## Selecting from crystals of space group P4/mmm that contain iodine by Young's modulus

Which of 10 crystals of space group P4/mmm that contain iodine has a Young's modulus of 19 GPa, within 1 GPa? We compute the Young's modulus one candidate at a time with PET-MAD-S 1.6 in UPET 0.3.1. Each candidate's mean nearest-neighbour distance, from earlier calculations:

```
candidate,mean nearest-neighbour distance (Å)
CsGeI2Br,3.11
Cs2AuSbI6,3.19
CsGeI2Cl,3.04
Rb2AgSbI6,3.16
CsGeI2F,2.86
Cd2SbI,3.06
Cs2LiAlI6,3.03
CaAg2IN,2.49
Rb2SnPbI6,3.37
NaCuICl,2.77
```

Following earlier results for crystals of space group P4/mmm that contain iodine, in which a larger mean nearest-neighbour distance mostly came with a lower Young's modulus, the choice is made accordingly. The search begins with CsGeI2Br, at 30 GPa. Too high. Next is Cs2AuSbI6, with the larger mean nearest-neighbour distance of 3.19 Å, giving 25 GPa. A linear estimate from the last two results points to a mean nearest-neighbour distance near 3.29 Å, so we take Rb2SnPbI6 (3.37 Å), the nearest remaining, and get 18 GPa. That matches 19 GPa within tolerance, and this crystal is the one looked for, found after three runs.